### Matching a desired bulk modulus across crystals of space group P4/mmm that contain aluminium

The question here is which of 12 crystals of space group P4/mmm that contain aluminium has a bulk modulus of 133.1 GPa, within 8.0 GPa, with the bulk modulus calculated for one candidate at a time at the PET-OMAD-S level in UPET 0.3.1. For each of the candidates, the formation energy has already been calculated in earlier work, and these values are collected in the table below.

| candidate | formation energy (eV/atom) |
|---|---|
| AlRh2W | −0.60 |
| AlGaBi2 | 0.16 |
| AlCuIr2 | −0.35 |
| TiTaAl2 | −0.33 |
| Al3Ag | −0.04 |
| Sc2AlGa | −0.55 |
| Sc2AlGaN4 | −1.31 |
| TiAlW2 | 0.07 |
| AlMoN2 | −0.63 |
| Li2AlPb | −0.15 |
| NbAl2Ru3 | −0.60 |
| AlCuRh2 | −0.52 |

Earlier results for crystals of space group P4/mmm that contain aluminium point to a common trend: where the formation energy is higher, the bulk modulus is mostly lower. This relation guided the choice of candidates.

The search starts with NbAl2Ru3, for which the calculation gives 214.3 GPa. The value lies above the target, which points to a candidate whose formation energy is higher. For Li2AlPb, with −0.15 eV/atom, the result is 35.3 GPa. The linear estimate points to a formation energy of about −0.40 eV/atom, and among the crystals still available AlCuIr2, at −0.35 eV/atom, lies closest. It gives 231.7 GPa. A straight line through the last two points indicates a formation energy of about −0.25 eV/atom, and TiTaAl2, whose formation energy of −0.33 eV/atom is the nearest among the rest, returns 128.2 GPa. As this result meets the target within the tolerance, this crystal is the one being looked for, and the search was complete after four runs.